# ScAl6GaN8 (C2/m): finding the biaxial strain in the (100) plane that gives a chosen in-plane stress

For ScAl6GaN8 (C2/m), the in-plane stress depends on the biaxial strain in the (100) plane. Runs with PBEsol in VASP 6.6.1 are used to find where it equals 3.3 GPa, within 0.7 GPa. The settings open to calculation are -1.5, -0.75, +0.75 and +1.5 %.

Starting at +1.5 %, we obtain 6.1 GPa. At this stage the value is too high. Because more stretching needs more tensile stress, the search moves to -0.75 %. The result is -3.5 GPa. The last two runs define a straight line. It meets the target at roughly +0.84 %, so the next run is at +0.75 %. The value is 3.2 GPa. This meets the target of 3.3 GPa within the tolerance. The search stops after three runs.